The minimum direct gap of crystals that contain silicon: a search for a target value

Among 9 crystals that contain silicon, we look for a minimum direct gap of 5.7 eV. Anything within 0.1 eV will do. The minimum direct gap comes from LDA calculations in GPAW, done for one candidate after another. Keep in mind where the structures come from. They were relaxed earlier with r2SCAN. Each candidate's mean atomic mass is known in advance. The table gives it:

| candidate | mean atomic mass (u) |
|---|---|
| SiO2 (P6_222) | 20.0 |
| TiSi2GeO8 (Pm) | 25.4 |
| HfSi3S8 (C2/m) | 43.3 |
| Mg2Si (antifluorite) | 25.6 |
| ZrSi2GeO8 (P-1) | 29.0 |
| HfSi3O8 (P2/m) | 32.6 |
| HfSi2GeO8 (C2) | 36.3 |
| Zn3SiGe2N6 (C2/m) | 37.8 |
| Si9Ge (I-4) | 32.5 |

For crystals that contain silicon, past results show a trend. When the mean atomic mass is higher, the minimum direct gap is mostly smaller. We let this guide the search.

The first candidate is ZrSi2GeO8. Its minimum direct gap comes out at 2.5 eV.

To bring the value up, the next candidate has a lower mean atomic mass: SiO2 (20.0 u). The result is 5.7 eV.

So this is the crystal that matches the target of 5.7 eV. The search ends.